# Target volume per atom for CoCu2Ag (P4/mmm): a scan over pressure

At which pressure does CoCu2Ag (P4/mmm) have a volume per atom of 12.98 Å³, to within 0.05 Å³? We address this with PET-OMat-S calculations in UPET. Runs were possible only at the settings 0, 2.5, 5 and 7.5 GPa.

The first run, at 0 GPa, gives 13.13 Å³. The value obtained so far is too high. Since pressure lowers the volume per atom, the search moves to 5 GPa. This run gives 12.68 Å³.

The last two runs suggest, on a straight line, a setting of about 1.7 GPa. The closest available choice is 2.5 GPa, which gives 12.89 Å³. Neither 0 GPa nor 2.5 GPa gives a result within the tolerance. Their results lie on opposite sides of the target of 12.98 Å³. The closest value is 12.89 Å³, from 2.5 GPa. Linear interpolation between them gives approximately 1.6 GPa.

For reference, every run from this screening is given below. The rows follow the order of execution.

```
pressure (GPa)  volume per atom (Å³)
0                              13.13
5                              12.68
2.5                            12.89
```